This memo tracks a search on Cd4SeS3 (P3m1). The biaxial strain in the (0001) plane is varied until the mean nearest-neighbour distance is 2.582 Å within 0.001 Å. All runs use PET-OMat-S in UPET. Runs are possible at -1.5, -1, -0.5 and 0 % only.

At -1 %, the first calculation gives 2.578 Å. The value so far is too low. Since stretching a crystal usually moves its atoms apart, the next setting is -0.5 %. It gives 2.582 Å. 2.582 Å at -0.5 % is close enough to 2.582 Å. The search ends after two runs.